### Biaxial strain in the (100) plane as a control on the strain normal to the plane of HfPtS4 (P2/m)

This section traces a search for the biaxial strain in the (100) plane at which the strain normal to the plane of HfPtS4 (P2/m) equals -1.4 %, within 0.1 %, based on PET-MAD-S 1.6+D3(BJ) calculations performed in UPET. Calculations are available only at the following settings: -1.5, -0.75, +0.75 and +1.5 %.

Starting at +0.75 %, the result is -0.7 %.

The current value is too high, and the physics offers a clear guide here: a crystal that is stretched in a plane usually gets thinner across it. Following this, the search turns to +1.5 %, where the value is -1.4 %.

This meets the target of -1.4 % within the tolerance, which concludes the search after two runs.